The candidates are 9 crystals that contain gallium. The goal is a volume per atom of 20.94 Å³, within 0.50 Å³. We calculate the volume per atom of one candidate after another, with PBE+D4 in CP2K 2026.2. The table below gives the known mean atomic mass of each candidate.

| candidate | structure | mean atomic mass (u) |
|---|---|---|
| GaAlP2 | P-4m2 | 39.7 |
| Ga2In2TeSe3 | P3m1 | 91.7 |
| AlGa7As7P | Cm | 66.9 |
| Al3Ga4P3N4 | Cm | 36.3 |
| GaAgO2 | P6_3/mmc | 52.4 |
| Ga4TeSeS2 | R3m | 68.7 |
| GaInAs2 | R-3m | 83.6 |
| GaCuO2 | P6_3/mmc | 41.3 |
| Al3Ga2InAs2P4 | Cm | 50.7 |

Earlier results for crystals that contain gallium help here. In these, the volume per atom is mostly larger when the mean atomic mass is higher. We begin with Al3Ga4P3N4 and get 14.42 Å³. Below the target. The next candidate, GaAgO2, has a higher mean atomic mass of 52.4 u. It gives 12.22 Å³. The result for GaAgO2 moved away from the target. This goes against the rule of thumb. So the mean atomic mass is not all that counts. The search goes on. To bring the value up, GaInAs2 is chosen (mean atomic mass 83.6 u, higher). Result: 20.87 Å³. This crystal fits. The search stops here.